# Candidates from crystals of space group R3m for a given transverse speed of sound

Using UPET 0.3.1 with PET-OMat-S, candidates among 8 crystals of space group R3m are calculated one by one until one has a transverse speed of sound of 2.529 km/s, within 0.040 km/s. Already available for all candidates is the mean atomic mass:

| candidate | mean atomic mass (u) |
|---|---|
| Ga6BSb4As3 | 81 |
| Sn4Se3S5 | 73 |
| AlGa6Sb3As4 | 79 |
| Sc3AlInN5 | 35 |
| Al4GaAs5 | 55 |
| ZrTiWC2 | 69 |
| AlInCdO4 | 45 |
| TiNbSiC | 45 |

For crystals of space group R3m, earlier results link a higher mean atomic mass with a lower transverse speed of sound in most cases. Candidates are picked with this in mind.

For Sc3AlInN5, taken first, the transverse speed of sound is 4.714 km/s.

Since the value is too high, a crystal with a higher mean atomic mass is chosen next. This is Ga6BSb4As3, with 81 u, and it gives 2.524 km/s.

It meets the target of 2.529 km/s. This is the crystal sought.